Which of these 10 crystals that contain aluminium has a transverse speed of sound of 2.354 km/s, within 0.080 km/s? Each candidate is calculated in turn, with MACE-MPA-0 in MACE 0.3.16.

The table gives the mean atomic mass, known for all candidates.

```
candidate,structure,mean atomic mass (u)
TiAlPt2,P4/mmm,116.3
ZnAlNO,Pca2_1,30.6
Al8CoNi4Pt,P2/m,50.3
Al2AgAu,Pm,89.7
AlInAs2,R3m,72.9
Ta2VAl9,Fmmm,54.6
AlInP2,P-4m2,50.9
Al4CuRh,P4/mmm,45.7
Al2In2Sb2PN,P3m1,71.5
AlGaRu2,P4/mmm,74.7
```

For crystals that contain aluminium, a higher mean atomic mass mostly goes with a lower transverse speed of sound. We use this to pick the next candidate.

1. Start with AlInP2. Result: 3.316 km/s.
2. The last result is too high. So a crystal with a higher mean atomic mass is next: AlGaRu2, with 74.7 u. It gives 3.431 km/s.
3. For AlGaRu2 the value went the wrong way. The rule of thumb failed here. The mean atomic mass is not the only factor. The search continues. Since the result is too high, the next candidate has a higher mean atomic mass. This is TiAlPt2, with 116.3 u. Its result: 2.433 km/s.

That is close enough to 2.354 km/s. This crystal is the answer.